This section identifies which of 10 crystals that contain lithium has a formation energy of -0.778 eV/atom, within 0.060 eV/atom. We calculated candidates one by one with PBEsol in VASP.

The table gives the mean atomic mass, known beforehand for all candidates.

| candidate | mean atomic mass (u) |
|---|---|
| LiInSe2 (I4_1/amd) | 70 |
| Li2F (CdI2 type) | 11 |
| SrLiAl3P4 (P-43m) | 33 |
| Li7InO4 (Pmmm) | 19 |
| NaLiSb2F12 (R-3m) | 31 |
| Li4AsF (R-3m) | 20 |
| Li2TiTa (Pmm2) | 61 |
| LiGaSe2 (Ima2) | 59 |
| Li2MgSn (P6_3/mmc) | 39 |
| Li2VBiO6 (R3) | 37 |

Earlier results for crystals that contain lithium show that those with a higher mean atomic mass mostly have a higher formation energy. We used this to guide the choice.

We began with NaLiSb2F12, which gives -2.544 eV/atom.

The result falls short of the target. LiInSe2, with its higher mean atomic mass of 70 u, gives -0.775 eV/atom.

The result is within the tolerance, so the search ends with this crystal after two runs.